# Picking a crystal by its minimum direct gap from crystals of four elements

Our task is to find, among 10 crystals of four elements, a crystal whose minimum direct gap is 1.941 eV, within 0.070 eV. We use SCAN in VASP 6.6.1 and calculate one candidate after another. Before these calculations, the crystal structures had been relaxed with a different method, r2SCAN+D3(BJ). We already have the mean atomic mass for all candidates, as listed here:

```
candidate,structure,mean atomic mass (u)
InB3PN3,Pmm2,27.53
H6C6Br3N,P2_1/m,20.74
Ga2In2Se3S,P3m1,79.76
AlB3PN3,Pmm2,16.55
GaB3PN3,Pmm2,21.89
NbCuSe2O7,Cmcm,38.76
Al8Te2Se3S3,Cm,50.26
ZrHf2Se4S2,Cm,92.02
GaTlTeSe,R3m,120.17
Bi2Sb2Te5S,Cm,133.15
```

Here is a helpful pattern from earlier results: among crystals of four elements, the minimum direct gap mostly falls as the mean atomic mass rises. So we let the mean atomic mass guide our choice.

The first candidate is NbCuSe2O7, which gives 0.329 eV.

We are below the target, which points to a lower mean atomic mass. The next candidate is AlB3PN3, with a mean atomic mass of 16.55 u, and it gives 1.932 eV.

That is the crystal we wanted. The search ends here.